Which biaxial strain in the (0001) plane gives ZnSiN2 (R3m) the band gap I wanted

The question is at which biaxial strain in the (0001) plane the band gap of ZnSiN2 (R3m) reaches 0.54 eV, within 0.01 eV. I answered it with PBE calculations in VASP 6.6.1. The only settings I can do runs at are 0, +0.5, +1 and +1.5 %.

At 0 % the first calculation gives 0.58 eV. With the first run placed at one end of the range of settings and its result too high, all remaining candidates lie on a single side. Among them, +0.5 % comes next, and it gives 0.54 eV. That meets the target within the tolerance, after two runs.